Using UPET 0.3.1 at the PET-OMAD-S+D3(BJ) level, we search for the strain along [001] under uniaxial stress at which the transverse strain of W3MoSe2S6 (Cm) equals -0.141 % within 0.030 %. The available runs are restricted to settings of -1.6, -0.8, +0.8 and +1.6 %.

We begin at +1.6 %, which gives -0.323 %.

The current value is too low. As a crystal that is stretched in one direction usually shrinks across it, the appropriate next setting is +0.8 %, for which the calculation returned -0.160 %. With this result inside the tolerance, the search is complete after two runs in total.